# Which share of I replaced by F gives RbI (rock salt) the Debye temperature we want?

The task is to find the share of I replaced by F at which RbI (rock salt) has a Debye temperature of 175.5 K, within 6.0 K, using PET-OMAD-S calculations in UPET. Runs are possible at 0, 25, 75 and 100 %, and at no other settings.

The first run, at 25 %, gives 127.2 K.

That is too low, and one run does not show which way to go, so a second run is made at 0 %. It gives 106.6 K.

Drawing a straight line through the last two results points to roughly 84 %. The closest setting on offer, 75 %, yields 175.9 K.

That meets the target within the tolerance, so no further runs are needed.